Using PBEsol in VASP 6.6.1, we searched for the strain along [0001] under uniaxial stress giving a volume per atom of 13.71 Å³ for In4Ni5Cu3 (P3m1), to within 0.01 Å³. The available runs covered -2, -1, 0, +1 and +2 % and no other settings.

Starting at −2 %, we obtained 13.57 Å³.

Because stretching a crystal usually gives it more volume, and the value so far was too low, we moved to 0 %. It gave 13.71 Å³.

That result lay close enough to the target of 13.71 Å³, so no further runs were made.